The question is which pressure brings the minimum direct gap of MgGa2SiO6 (P-6m2) to 2.06 eV, within 0.01 eV. It is answered by HSE03 calculations carried out with VASP. The geometries were taken from earlier relaxations with PBE. Runs are available at 0, 1.5, 3 and 4.5 GPa and at no intermediate or further settings.

The first run, at 0 GPa, gives 1.77 eV. With the first run at the edge of the range giving too low a value, the search could only move in one direction. 1.5 GPa was therefore used next and gave 1.88 eV.

Drawing a straight line through the last two points puts the target near 4.0 GPa. The run at 4.5 GPa, the nearest available setting, gives 2.06 eV. This meets the target within the tolerance. The search stops here, with three runs made in total.

For reference, the runs described above are collected in the table below in the order in which they were made.

```
pressure (GPa)  minimum direct gap (eV)
0                                  1.77
1.5                                1.88
4.5                                2.06
```